## Locating a wanted minimum optical phonon frequency among crystals of space group Imm2 that contain tin

Calculations with GFN1-xTB in tblite 0.8.0 search 9 crystals of space group Imm2 that contain tin for a minimum optical phonon frequency of 36.9 cm⁻¹, within 2.0 cm⁻¹, one candidate at a time. Earlier calculations give the bulk modulus of each candidate, as the table below lists.

| candidate | bulk modulus (GPa) |
|---|---|
| Si2Ge3Sn | 74.8 |
| Si5Sn | 84.3 |
| Si4Ge5Sn | 74.9 |
| Si3Ge5Sn2 | 73.3 |
| Si7GeSn2 | 77.8 |
| Ge7Sn3 | 66.0 |
| Si3Ge2Sn | 74.8 |
| Si4GeSnC4 | 166.6 |
| Si3GeSn2 | 73.0 |

Earlier results for crystals of space group Imm2 that contain tin show that those with a higher bulk modulus mostly have a higher minimum optical phonon frequency, and this guides the choice of the next candidate.

First in line is Si3Ge5Sn2, with a calculated minimum optical phonon frequency of 42.8 cm⁻¹.

That is too high, so the next candidate has a lower bulk modulus: Ge7Sn3, at 66.0 GPa. It gives 36.4 cm⁻¹.

This meets the target of 36.9 cm⁻¹, so this crystal is the one sought.